# Adjusting the pressure to set the density of InTlCo4 (P-6m2)

We sought the pressure at which InTlCo4 (P-6m2) had a density of 11.73 g/cm³, within 0.02 g/cm³, and answered the question with LDA in GPAW. Only the settings 0, 2, 4 and 6 GPa were open to calculation.

A first run was made at 0 GPa. It gave 11.62 g/cm³.

So far the result had been too low. It is known that pressure raises the density. The search therefore moved to 2 GPa, and this gave 11.74 g/cm³.

With this value inside the tolerance, the search was complete after two runs.